We seek the strain along [0001] under uniaxial stress at which GaN (wurtzite) attains a transverse strain of −0.24 % to within 0.03 %, determining it through PET-OMat-S calculations in UPET 0.3.1. Only the settings -1.6, -0.8, +0.8 and +1.6 % are accessible to the calculations, which restricts the comparison to these points.

The search begins at +0.8 %, where the result is −0.12 %. The result so far was too high, and since a crystal that is stretched in one direction usually shrinks across it, the next run used +1.6 %, which gave −0.24 %. As this result falls within the tolerance around the target of −0.24 %, the search stopped at this point.